Using LDA in the unnamed code, I searched for the strain along [001] under uniaxial stress at which ZrGeTe (P4/nmm) has a uniaxial stress of −1.5 GPa, with a tolerance of 0.3 GPa. The calculations were limited to the settings -2.4, -1.2, +1.2 and +2.4 %. Any answer therefore refers to one of these values rather than to a point in between.

A first run was made at +2.4 %, and the result is 1.5 GPa. It is known that more stretching needs more tensile stress. As the result up to this point was too high, this pointed towards −1.2 %, which gave −1.4 GPa. The result is within the tolerance of the target, so the search finished after two runs.